Finding the pressure that gives AlP (wurtzite) a chosen lattice parameter a

The aim of this experiment is to find the pressure at which AlP (wurtzite) has a lattice parameter a of 3.8440 Å, with a tolerance of 0.0010 Å. The runs use PBEsol in Quantum ESPRESSO 7.5. Within this protocol, a run can be made at each of 0, 0.5, 1 and 1.5 GPa, and at no setting outside this list.

We begin at 0 GPa, which yields 3.8589 Å.

Because pressure usually shortens the lattice parameters, a result that is too high tells us which side to search next. The protocol takes 1 GPa and obtains 3.8443 Å.

This is within tolerance: 1 GPa gives 3.8443 Å, close enough to 3.8440 Å. That concludes the search after two runs.